The goal here is to find, among 11 crystals that contain rhodium, one with a volume per atom of 17.238 Å³, within 0.200 Å³. Candidates were calculated one after another with optB88-vdW in VASP.

The candidates are listed below together with their mean atomic mass, which was already available.

<table>
<tr><th>candidate</th><th>structure</th><th>mean atomic mass (u)</th></tr>
<tr><td>Li2InRhO4</td><td>P-3m1</td><td>36.95</td></tr>
<tr><td>CuAgRhIr</td><td>P3m1</td><td>116.64</td></tr>
<tr><td>Ta3Rh</td><td>Cu3Au type</td><td>161.44</td></tr>
<tr><td>Al2CuRh</td><td>Heusler</td><td>55.10</td></tr>
<tr><td>Pt2Rh</td><td>I4/mmm</td><td>164.36</td></tr>
<tr><td>YRh</td><td>CsCl type</td><td>95.91</td></tr>
<tr><td>TiRh</td><td>CsCl type</td><td>75.39</td></tr>
<tr><td>RhRe</td><td>P4/mmm</td><td>144.56</td></tr>
<tr><td>Ta3Rh</td><td>Pm-3n</td><td>161.44</td></tr>
<tr><td>Rh3Pb2S2</td><td>R-3m</td><td>112.46</td></tr>
<tr><td>AlRh</td><td>CsCl type</td><td>64.95</td></tr>
</table>

The choice is guided by earlier results for crystals that contain rhodium. In these, crystals with a higher mean atomic mass mostly also have a larger volume per atom.

First in line is CuAgRhIr. Its volume per atom is 14.662 Å³. Below the target, so the search turns to a higher mean atomic mass. For Ta3Rh (Cu3Au type), with a mean atomic mass of 161.44 u, the result is 17.236 Å³. So this is the crystal we were after, and no further candidates need checking.